The aim was to find the share of Ga replaced by Al at which the lattice parameter a of MgGa4CdO8 (F-43m) reached 8.3170 Å, within 0.0100 Å. This was answered with LDA calculations in VASP 6.6.1. The set of settings was fixed in advance at 0, 25, 50, 75 and 100 %, so runs could be made at these values only.

The first run, at 0 %, gave 8.4288 Å.

With the first run already at the end of the available settings and its result too high, only one side was left to search. The run at 25 % followed and gave 8.3706 Å.

A linear estimate from the last two runs put the target at about 48 %. The run was made at 50 %, the nearest available, and gave 8.3117 Å.

This was within the tolerance, and the search ended after three runs.